Which of 11 crystals that contain hafnium has a volume per atom of 11.278 Å³, within 0.300 Å³? Candidates are calculated one after another with LDA in VASP. The table lists the candidates with their known mean atomic masses.

```
candidate,structure,mean atomic mass (u)
Hf2CoPtSi4,Pm,90
ScHf2NbO8,Cmm2,52
HfGeSn2O8,P-1,51
ZrHfAs3Se,P4mm,96
HfC,zinc blende,95
Zr2HfN3,I4/mmm,67
Hf3Ti2MoN6,P-62m,68
HfSe2,P4_2/nmc,112
SrHf2PbO6,Fm-3m,75
Hf4AlGeC2,P-6m2,105
HfWO5,Cc,63
```

Earlier results for crystals that contain hafnium show that those with a higher mean atomic mass mostly have a larger volume per atom. This guides the choice among the candidates.

HfWO5 comes first. Its volume per atom is 11.809 Å³.

Since the result exceeds the target, ScHf2NbO8 follows, its mean atomic mass being lower at 52 u. The result is 11.805 Å³.

Too high a value calls for a lower mean atomic mass. The candidate HfGeSn2O8, with 51 u, is calculated next and gives 11.279 Å³.

This crystal matches the target of 11.278 Å³ and is the one that was looked for. The search ends after three runs.